## Finding the pressure that gives HC2 (P2_1/c) a chosen minimum direct gap

At which pressure does the minimum direct gap of HC2 (P2_1/c) reach 2.303 eV, within 0.010 eV? Calculations with rVV10 in VASP answer this. For this question the available settings are 0, 2, 4 and 6 GPa. No other values can be computed.

A first run is made at 0 GPa. It gives 2.425 eV.

The search began at the edge of the available settings, where the result came out too high. This leaves one direction open, and the run with 2 GPa gives 2.301 eV.

This meets the target of 2.303 eV within the tolerance, and no further runs are needed.

Interpolated between the runs, the setting that gives exactly 2.303 eV is close to 1.97 GPa.